The question is which share of Al replaced by Ti gives Al (fcc) a density of 4.56 g/cm³, within 0.09 g/cm³. It is answered by calculations with PBE, carried out in Quantum ESPRESSO. Calculations are available only at the following settings: 0, 25, 50, 75 and 100 %.

The first run, at 50 %, gives 3.83 g/cm³.

That falls short of the target, but one point alone does not indicate which way to go. A second run at 25 % gives 3.40 g/cm³.

On a straight line through the two latest runs, the target falls at about 92 %. At 100 %, the nearest setting, the value is 4.58 g/cm³.

The result agrees with the target of 4.56 g/cm³ within the tolerance, so the search stops here.

For reference, the runs described above are tabulated here in the order in which they were performed.

```
share replaced (%)	density (g/cm³)
50	3.83
25	3.40
100	4.58
```